The task is to find a share of Si replaced by Ge for SiC (zinc blende). At that share of Si replaced by Ge, the density should be 3.90 g/cm³, within 0.10 g/cm³. Calculations with PBE in VASP answer this. The settings at which a calculation may be performed are restricted to 0, 25, 50, 75 and 100 %.

A first calculation at 0 % gives 3.17 g/cm³. The first value was too low. It came from a setting at the end of the range. Every other setting lies on the same side. We try 25 % and get 3.90 g/cm³. This is within the tolerance. The search ends here.